Dependence of the lattice parameter a of CdS (wurtzite) on share of Cd replaced by Zn

The question was at which share of Cd replaced by Zn the lattice parameter a of CdS (wurtzite) comes to 4.02 Å, within 0.02 Å. We answered it with Stillinger-Weber calculations in LAMMPS 22 Jul 2025. Only the settings 0, 33.3, 66.7, 83.3 and 100 % can be computed.

A first calculation at 0 % yielded 4.13 Å. The search began at an extreme setting. That run gave a value above the target. All remaining candidates therefore lie on one side. The next run, at 66.7 %, gives 3.92 Å. A linear estimate from the last two runs places the target near 35 %. We used the nearest available setting, 33.3 %, and obtained 4.02 Å. This lies within the tolerance of the target value. No further runs are needed.